This search seeks the pressure at which the mean nearest-neighbour distance of Ca2TaBiO6 (P2_1/c) equals 2.1201 Å within 0.0030 Å, computed with PBE in CP2K. The accessible settings are restricted to 0, 4, 8 and 16 GPa.

We begin at 8 GPa and obtain 2.0830 Å. With the value too low, the next step follows from physics: pressure usually brings the atoms closer together. Hence 4 GPa, giving 2.0995 Å. The linear estimate is about −1.0 GPa. Its nearest available setting, 0 GPa, returns 2.1200 Å. With this result within tolerance, the search for 2.1201 Å ends.